The question considered here is which biaxial strain in the (010) plane brings the density of CoPbH3 (Cmcm) to 7.82 g/cm³, to within 0.03 g/cm³. It is answered by calculations in the unnamed code with r2SCAN+rVV10. Runs were possible at -1.2, 0, +1.2 and +2.4 % only, and the discussion below is confined to these settings.

As a starting point, the calculation at 0 % gives 8.03 g/cm³.
At +1.2 %, the calculation gives 7.92 g/cm³. This setting was selected because the preceding value was too high and because stretching a crystal usually lowers its density.
The straight line defined by the last two results crosses the target at roughly +2.3 %. The run at +2.4 %, the nearest setting, gives 7.77 g/cm³.
The results for the adjacent settings +1.2 % and +2.4 % bracket the target of 7.82 g/cm³, and no setting lies between them. Since neither result is within the tolerance, the search concludes without success. The best available setting is +2.4 %, which gives 7.77 g/cm³, while linear interpolation places the target at about +2.0 %.